The question here is at which biaxial strain in the (10-10) plane the band gap of YScGa2O6 (P-3m1) comes to 2.295 eV, to within 0.030 eV. Calculations with LDA in CP2K are used to find it. Before these calculations, the structures were relaxed with a different method, r2SCAN. Calculations can be run only at the settings -3, -1.5, 0, +1.5 and +3 %.

We start with 0 % and obtain 2.546 eV. This is too high, and a single run does not tell us which way to go, so we make a second run at +1.5 %. It gives 2.412 eV.

A linear estimate from the last two runs points to about +2.8 %. The nearest setting we can use is +3 %, and it gives 2.274 eV. This is within the tolerance, so the search ends here.